At which biaxial strain in the (0001) plane does the volume per atom of GaInAsP (P3m1) reach 25.53 Å³, within 0.05 Å³? SevenNet-l3i5 calculations in SevenNet 0.13.0 answer this. Runs are possible at 0, +1, +2 and +3 %, and at no other setting.

We start at 0 % and obtain 25.16 Å³. We know that stretching a crystal usually gives it more volume. With the current value too low, this points to +1 %, which yields 25.51 Å³. This matches the target 25.53 Å³ within the tolerance, so no further run is needed. The search uses two runs.